This search covers 8 crystals that contain sulfur. The aim is a density of states near the Fermi level of 0.487 states/eV per atom, with a tolerance of 0.008 states/eV per atom, and the density of states near the Fermi level is computed with LDA in VASP 6.6.1 for one candidate at a time. The crystal structures were relaxed beforehand with r2SCAN+rVV10, a different method from the one used for these values.

Below is the mean atomic mass of each candidate, which is available before any of the new calculations.

```
candidate        mean atomic mass (u)
Cd2SeS (P4/nmm)                    84
Ga4Te3S3 (C2/m)                    76
NbMoS4 (Cm)                        53
NbMoSeS3 (Pm)                      61
GeSb2S4 (R-3m)                     63
PtMoSeS3 (Pm)                      78
PtWSe2S2 (C2/m)                   100
MoSnSeS3 (Pm)                      65
```

Earlier results for crystals that contain sulfur show that those with a higher mean atomic mass mostly have a lower density of states near the Fermi level. We use this to guide the choice of candidates.

We started with PtWSe2S2, which gives 0.451 states/eV per atom. Too low. We therefore moved to a lower mean atomic mass and took Cd2SeS, with 84 u. It yields 0.220 states/eV per atom. Against the rule of thumb, Cd2SeS takes us further from the target. Clearly the mean atomic mass is not the only factor. Since the value is too low, we picked NbMoS4, which has a lower mean atomic mass of 53 u. The result is 0.487 states/eV per atom. The result lies close enough to 0.487 states/eV per atom, which makes this crystal the one we wanted. The search ended after three runs.